The question here is which share of Sb replaced by Bi sets the volume per atom of Mg3Sb2 (P-3m1) to 27.3 Å³, within 0.1 Å³, and we answer it with PBE calculations in GPAW 26.7.0. The available settings are 0, 25, 50, 75 and 100 %, and no others.

A first calculation at 25 % gives 26.9 Å³.

The result falls short of the target, but one run alone does not indicate the direction. A second run at 50 % gives 27.5 Å³. Neither 25 % nor 50 % gives a result within the tolerance, although the target of 27.3 Å³ lies between them and no setting exists in between. The nearest result belongs to 50 %, with 27.5 Å³, and a straight line through both results meets the target at approximately 42 %.